**Ti3MoSi4 (Pm): mean nearest-neighbour distance against strain along [010] under uniaxial stress**

At which strain along [010] under uniaxial stress does the mean nearest-neighbour distance of Ti3MoSi4 (Pm) reach 2.4941 Å, within 0.0008 Å? Calculations with PBE in GPAW 26.7.0 answer this. Runs are possible only at 0, +1, +2 and +3 %.

The search begins with a run at 0 %, which gives 2.4771 Å.

The value so far is too low. We know that stretching a crystal usually moves its atoms apart. This points to +2 % as the next setting. It gives 2.4886 Å.

The last two runs, joined by a straight line, hit the target near +3.0 %. The closest available setting is +3 %, which gives 2.4936 Å.

The result lies within the tolerance. No further runs are needed.